We want to find, among 8 crystals that contain silicon, one with an effective hole mass of 1.307 mₑ (within 0.050 mₑ). Each candidate is calculated in turn using PBE+rVV10L in VASP. The atomic positions and cell shapes were taken from a prior PBEsol relaxation.

Earlier calculations give the band gap for every candidate, listed below.

| candidate | band gap (eV) |
|---|---|
| Cd2SiGeO6 (R-3) | 1.86 |
| Al3Si6N11 (P4bm) | 1.20 |
| HfSi5C6 (P3m1) | 1.02 |
| Si5SnC6 (P3m1) | 0.65 |
| Si3Ge3N8 (Pm) | 3.27 |
| In2SiGeO7 (Cm) | 2.45 |
| ZrSiC2 (R3m) | 0.98 |
| SiC (P6_3mc) | 2.18 |

To choose the next candidate, it helps that for crystals that contain silicon a larger band gap has mostly gone with a larger effective hole mass in earlier results. Starting with Cd2SiGeO6, the calculated effective hole mass is 1.878 mₑ. The value is above the target. A crystal with a smaller band gap is needed, so I took ZrSiC2 (band gap of 0.98 eV), and it gives 0.780 mₑ. The linear estimate from the last two results is a band gap of roughly 1.40 eV. Al3Si6N11, with 1.20 eV, is the closest of those left, and its result is 1.262 mₑ. With 1.262 mₑ, Al3Si6N11 is within tolerance, and the search stops after three runs.